**Determination of the thickness of a film with (001) faces that sets the band gap of TiCu4S4 (I-42m)**

The task is to find the thickness of a film with (001) faces at which the band gap of TiCu4S4 (I-42m) reaches 0.709 eV, within 0.010 eV. This is determined by calculations with PBE in VASP. Calculations are available only at the following settings: 5.3, 10.7, 16 and 21.4 Å.

Run 1 at 16 Å gives 0.975 eV. The value lies above the target. To fix the direction, a further run at 5.3 Å is made. It gives 0.711 eV. This is within the tolerance, and the search ends.